**Volume per atom of MgSe (rock salt) as a function of strain along [110] under uniaxial stress**

Calculations with r2SCAN in VASP are used to determine the strain along [110] under uniaxial stress at which MgSe (rock salt) has a volume per atom of 20.23 Å³, within 0.03 Å³. Because the runs were restricted to -1.5, 0, +1.5 and +3 %, intermediate settings are not considered here.

A first calculation is made at 0 % and gives 20.39 Å³. It is known that stretching a crystal usually gives it more volume. With the current value too high, the search therefore continues at -1.5 %, where the result is 20.21 Å³.

This lies within the tolerance, and the search ends. Between the runs, interpolation gives about -1.33 % as the setting for exactly 20.23 Å³.